Pressure and the mean nearest-neighbour distance of Y2C (R-3m)

PET-OMAD-S calculations in UPET locate the pressure that gives Y2C (R-3m) a mean nearest-neighbour distance of 2.429 Å, within 0.002 Å. The available runs cover 0, 1.5, 3, 4.5 and 6 GPa and no settings in between.

A first calculation at 1.5 GPa returns 2.441 Å.

The current result is too high, and pressure usually brings the atoms closer together. The search therefore tries 4.5 GPa next and obtains 2.418 Å.

The straight line through the two latest runs hits the target at about 3.1 GPa. We take 3 GPa, the nearest setting, and obtain 2.429 Å.

This lies within the tolerance around the target of 2.429 Å, so the search stops after three runs.

The table below lists every run described above, in the order we made them.

| pressure (GPa) | mean nearest-neighbour distance (Å) |
|---|---|
| 1.5 | 2.441 |
| 4.5 | 2.418 |
| 3 | 2.429 |